The question is at which biaxial strain in the (001) plane the minimum direct gap of GeTe (Pnma) reaches 0.537 eV, within 0.020 eV. Calculations with r2SCAN+rVV10 in VASP 6.6.1 are used to answer it. It should be recorded that runs were possible at -1, 0, +1 and +2 % and at no other settings.

The initial run at 0 % returned 0.359 eV. As the value is too low and the direction is not yet known, a second point was calculated at +2 %. The result was 0.591 eV. Since the results at 0 % and +2 % bracket the target, +1 % was chosen next. The result was 0.503 eV. No available setting gives a result within the tolerance. The two settings on either side of the target of 0.537 eV are +1 % and +2 %, and the closer of them is +1 %, which gave 0.503 eV. Linear interpolation between their results indicates a setting of about +1.4 %.